### Finding the biaxial strain in the (0001) plane that gives Ta2C (CdI2 type) the mean nearest-neighbour distance we want

We want the biaxial strain in the (0001) plane at which the mean nearest-neighbour distance of Ta2C (CdI2 type) reaches 2.1892 Å, within 0.0005 Å, and we find it with PET-MAD-S 1.6 calculations in UPET. The settings we can actually compute are -1.5, -1, -0.5 and 0 %, and that is the full list.

Our first try is at 0 %, and it comes out at 2.1926 Å.

Right now we are too high. Here the physics helps: stretching a crystal usually moves its atoms apart. That points us to -1 %, which gives 2.1855 Å.

A straight line through the last two runs hits the target at about -0.48 %. The nearest setting we can use is -0.5 %, and it gives 2.1891 Å.

Close enough: the result sits within the tolerance, so the search ends here.